Which of 14 crystals that contain lead has a formation energy of -2.79 eV/atom, within 0.09 eV/atom? The formation energy is calculated for one candidate at a time, with SevenNet-0 in SevenNet 0.13.0.

The following table gives the mean nearest-neighbour distance of the candidates, as obtained in earlier calculations.

| candidate | structure | mean nearest-neighbour distance (Å) |
|---|---|---|
| BaSn2PbO6 | I-42m | 2.22 |
| BaCaSn4Pb2O12 | P4/mmm | 2.23 |
| SnPb3Te3Se | P4/mmm | 3.17 |
| Sr2RuPbO6 | P4/mmm | 2.20 |
| K2PbO3 | Cmcm | 2.30 |
| SrTi2PbO6 | Fm-3m | 2.14 |
| BaPbCl2F2 | R-3m | 2.83 |
| Ti4Pb2O9F2 | C2/m | 2.01 |
| Sn2PbTe2Se | P3m1 | 3.13 |
| Ag2PbO2 | C2/c | 2.15 |
| CdRh2GePb2 | Fmm2 | 2.75 |
| Sr2HfPbO6 | Amm2 | 2.19 |
| NbPb2BiO6 | Amm2 | 2.07 |
| PbZrO3 | Pbam | 2.18 |

Among crystals that contain lead, a larger mean nearest-neighbour distance has mostly been found together with a higher formation energy in earlier results. The search makes use of this.

1. The calculation for Ag2PbO2, the first candidate, yields -0.57 eV/atom.
2. The result exceeds the target. The next candidate therefore has a smaller mean nearest-neighbour distance: Ti4Pb2O9F2 (2.01 Å), which gives -2.75 eV/atom.

Since this is within the tolerance, this crystal is the one that was looked for.